A wanted minimum direct gap among crystals of space group Imma

Question: which of 10 crystals of space group Imma reaches a minimum direct gap of 2.18 eV, within 0.08 eV? I answer it one calculation at a time, with PBEsol in GPAW 26.7.0.

From previous calculations, the candidates have the following formation energies:

| candidate | formation energy (eV/atom) |
|---|---|
| BaZrPb2O7 | −1.9029 |
| SrZrO3 | −3.3876 |
| TiZnO3 | −2.3643 |
| Ge2SiN4 | −0.4563 |
| BaZrSn2O7 | −2.3682 |
| ZnCdSiO4 | −1.7227 |
| Si2PbN4 | −0.0517 |
| BaZrSi2O7 | −2.7635 |
| BaZrGe2O7 | −2.3450 |
| SiGe2 | 0.0151 |

Among crystals of space group Imma, a higher formation energy has mostly gone with a smaller minimum direct gap in earlier results. This guides my choice. Starting with SiGe2: 0.34 eV. That is below the target. Next is BaZrPb2O7, with a lower formation energy of −1.9029 eV/atom. Result: 0.59 eV. Below target. The next choice is SrZrO3, with a lower formation energy of −3.3876 eV/atom, giving 3.66 eV. Linear estimate: the target lies near a formation energy of −2.6718 eV/atom. The closest remaining candidate is BaZrSi2O7 (−2.7635 eV/atom), which gives 2.12 eV. That is the crystal sought. I needed four runs to find it.